In this section, the biaxial strain in the (001) plane was sought at which the density of LiGa2Ir (Heusler) reached 10.120 g/cm³ to within 0.009 g/cm³. The runs were made with r2SCAN in VASP. Calculations could be performed at -3, -1.5, 0, +1.5 and +3 %, and at these settings alone.

The value obtained in the first run, at -1.5 %, was 10.295 g/cm³. The current result was too high. As stretching a crystal usually lowers its density, the setting was moved to 0 %, where the value came out at 10.258 g/cm³. The previous step had fallen short of the target while going in the right direction, so +1.5 % was taken next. It gave 10.216 g/cm³. The change had been in the right direction but too small. A run further on, at +3 %, gave 10.124 g/cm³. It fell within the tolerance, so the search stopped at this point.